I looked for the biaxial strain in the (001) plane that gives Pt (fcc) a density of 20.32 g/cm³, allowing 0.03 g/cm³ either way. The calculations use SevenNet-l3i5 in SevenNet. The available runs cover -3, -1.5, 0, +1.5 and +3 % and nothing in between.

Starting at 0 %, I obtain 20.60 g/cm³. With the value too high, I used what is known from physics: stretching a crystal usually lowers its density. That pointed me to +3 %, and the run gave 20.33 g/cm³. That is close enough, so no further runs were needed.